A search by substitution energy among point defects in crystals that contain iron

Among 16 point defects in crystals that contain iron, we look for one that reaches a substitution energy of 1.41 eV, within 0.10 eV, calculating each candidate with PET-OMat-S in UPET. The table below lists the change in volume per atom of every candidate, taken from earlier calculations.

| candidate | crystal structure | defect | change in volume (%) |
|---|---|---|---|
| LiFeP | P4/nmm | Sb-doped, cell of 24 atoms | 3.9 |
| In2FeS4 | spinel | Cr-doped, cell of 28 atoms | 0.4 |
| Ga4FeCo3 | P4/mmm | Si-doped, cell of 32 atoms | −0.7 |
| FeCu2GeS4 | I-42m | Li-doped, cell of 32 atoms | 0.4 |
| FeNiAs4 | R-3m | Al-doped, cell of 24 atoms | 3.9 |
| Fe3C | Pnma | Mn-doped, cell of 32 atoms | −0.1 |
| FeNi4Pd2Pt | P4mm | Al-doped, cell of 32 atoms | −0.7 |
| LaFeSi | P4/nmm | Ni-doped, cell of 24 atoms | −0.7 |
| VFeCoGe | F-43m | Ta-doped, cell of 32 atoms | 1.5 |
| FePd | R-3m | Mn-doped, cell of 32 atoms | 0.5 |
| FeCu2SnS4 | Fmm2 | Ga-doped, cell of 32 atoms | −1.6 |
| MnAlFe2 | Heusler | Co-doped, cell of 32 atoms | 0.0 |
| YFe2Si2 | I4/mmm | Sb-doped, cell of 25 atoms | 2.9 |
| AlFe3 | Fm-3m | Co-doped, cell of 32 atoms | 0.1 |
| FePt3 | P4/mmm | Pd-doped, cell of 32 atoms | −0.1 |
| AlFeCo2 | Heusler | Cr-doped, cell of 32 atoms | 0.1 |

The choice follows a trend from earlier results for point defects in crystals that contain iron: those with a larger change in volume per atom mostly have a higher substitution energy.

Starting with Ga-doped FeCu2SnS4, we find a substitution energy of −0.88 eV. The result lies below the target. We therefore turn to Sb-doped YFe2Si2, whose change in volume per atom of 2.9 % is larger, and obtain 1.37 eV. The crystal thus fulfils the condition, and the search ends after two runs.